# Finding the right strain along [010] under uniaxial stress for a chosen volume per atom in TiNbV2O8 (P2/m)

Calculations with r2SCAN, run in VASP, are used here to find the strain along [010] under uniaxial stress that brings the volume per atom of TiNbV2O8 (P2/m) to 10.523 Å³ within 0.007 Å³. Not every setting is open to calculation. Runs can be carried out at -2, -1, 0, +1 and +2 % only.

The search opens at 0 %, with a result of 10.573 Å³.

The result so far is too high, and physics points the way: stretching a crystal usually gives it more volume. Moving accordingly to −1 % gives 10.527 Å³. That is within the tolerance, so the search ends after two runs.